This section determines the strain along [11-20] under uniaxial stress at which AlN (wurtzite) attains a band gap of 5.540 eV, with a tolerance of 0.009 eV. All runs use HSE06@PBE in GPAW 26.7.0. The structures used here come from an earlier relaxation with PBEsol. Runs are possible at 0, +0.8, +1.6 and +2.4 % and at no other setting.

We begin at +0.8 %. The result is 5.477 eV. The result lies below the target. A single run cannot reveal the trend, so the next run is at +2.4 %. The value there is 5.351 eV. By a linear estimate, the target lies at about 0.00 %. The closest setting we can use is 0 %, which gives 5.539 eV. The tolerance is satisfied. The search therefore ends.